For GaInP2 (P-4m2), the strain along [001] under uniaxial stress is varied until the volume per atom comes within 0.007 Å³ of 22.559 Å³, with each setting calculated in VASP at the PBEsol level. Only the settings -1, -0.5, 0, +0.5 and +1 % are available for runs.

Starting at 0 %, the first result is 22.628 Å³. The value obtained so far is too high. Since stretching a crystal usually gives it more volume, the next run is made with -1 %, which gives 22.557 Å³. With this result inside the tolerance, the search is complete after two runs. If the results are interpolated, a value of exactly 22.559 Å³ corresponds to a setting of about -0.972 %.